Target minimum direct gap of Al2InP3 (Pmm2): scan over strain along [010] under uniaxial stress

This search looked for the strain along [010] under uniaxial stress at which Al2InP3 (Pmm2) had a minimum direct gap of 1.669 eV, within 0.010 eV. All runs used r2SCAN in VASP. Only the settings 0, +1, +2 and +3 % were accessible to the calculations.

The search began with a run at 0 % and a result of 1.867 eV. The opening run sat at one end of the range of settings, and its result was too high. That left settings on one side only, and the run at +1 % that followed gave 1.815 eV. From the last two runs, a linear estimate placed the target near +3.8 %. We used the closest available setting, +3 %, and obtained 1.670 eV. This was within the tolerance, and the search ended there.